The aim of this part is to find the number of layers at which the electron affinity of HfS2 (CdI2 type) reaches 5.180 eV, to within 0.005 eV, using PBE+D3(BJ) calculations in VASP 6.6.1. Only the settings 1, 2, 3 and 4 layers were available for the runs.

The first run, at 1 layer, gives 5.118 eV. A value below the target was obtained in the first run, which used a setting at one end of the range. The search is therefore continued on the one remaining side, with 3 layers. The result is 5.207 eV. With the target between the results for 1 layer and 3 layers, the setting 2 layers, which lies between these two, was tried next and gives 5.178 eV. The run at 2 layers gives 5.178 eV, which meets the target of 5.180 eV, so the search ends after three runs.